Cu5Mo (R-3c): determination of the biaxial strain in the (0001) plane required for a specified volume per atom

At what biaxial strain in the (0001) plane does Cu5Mo (R-3c) have a volume per atom of 12.568 Å³, within 0.040 Å³? This is determined by calculation, using PET-MAD-S 1.6 in UPET 0.3.1. The settings that can be calculated are -1.5, 0, +1.5 and +3 %. Values in between cannot be run.

Starting at 0 %, the value obtained is 12.301 Å³. The result stands too low, and stretching a crystal usually gives it more volume. On that basis +3 % is chosen next and gives 12.764 Å³. A straight line through the last two runs suggests +1.7 %. The nearest setting that can be used is +1.5 %, giving 12.551 Å³. That lies within tolerance, and no further runs are needed.